The aim of this series is to determine at which share of Na replaced by Ag the density of Na2CO3 (P6_3/mmc) reaches 5.05 g/cm³, within 0.20 g/cm³. Calculations with r2SCAN in VASP 6.6.1 are used to answer this. It should be noted that results can be obtained only at 0, 25, 50, 75 and 100 %.

The initial run was made at 0 % and produced 2.45 g/cm³. The starting setting was the most extreme one available. Its value fell short of the target. Settings on the far side do not exist, so the search moved the other way. With 25 %, the value is 3.40 g/cm³.

A linear estimate from the last two results places the target at about 68 %. The run was made at 75 %, the closest setting available, and yielded 5.04 g/cm³. The result is within the tolerance, so no further runs are required.